## Finding one of the crystals of space group Pm-3m with the wanted bulk modulus

Using PET-OMat-S in UPET 0.3.1, we searched among 10 crystals of space group Pm-3m for one whose bulk modulus is 47 GPa, allowing a deviation of 8 GPa, and calculated the candidates one by one. Previous calculations provide the mean nearest-neighbour distance for all candidates, which are summarised in the table that follows.

| candidate | mean nearest-neighbour distance (Å) |
|---|---|
| V4C3N | 2.0763 |
| TlCo3N | 2.1061 |
| Hf3VN4 | 2.2357 |
| Hf3NbC4 | 2.3032 |
| Al8Fe4Co3Ni | 2.4638 |
| Hf3SiN4 | 2.2592 |
| CdSn3S4 | 2.8855 |
| Sn3PbSe4 | 3.0513 |
| CdCu3O4 | 2.2111 |
| Sc3GeSn | 2.7196 |

Among crystals of space group Pm-3m, a larger mean nearest-neighbour distance has generally gone together with a lower bulk modulus in earlier results, so the search was steered accordingly. Our starting point was CdCu3O4, for which the calculation gave 157 GPa. This is too high, so we turned next to a crystal with a larger mean nearest-neighbour distance, namely Sc3GeSn, whose mean nearest-neighbour distance is 2.7196 Å. It gave 63 GPa. From a linear estimate based on the last two results we expected the target near a mean nearest-neighbour distance of 2.8062 Å, so we took CdSn3S4, the closest remaining candidate at 2.8855 Å, and obtained 58 GPa. That was higher than wanted, so the search continued with Sn3PbSe4, which has a larger mean nearest-neighbour distance at 3.0513 Å. Its result was 46 GPa. The search therefore stopped with this crystal as the one being looked for.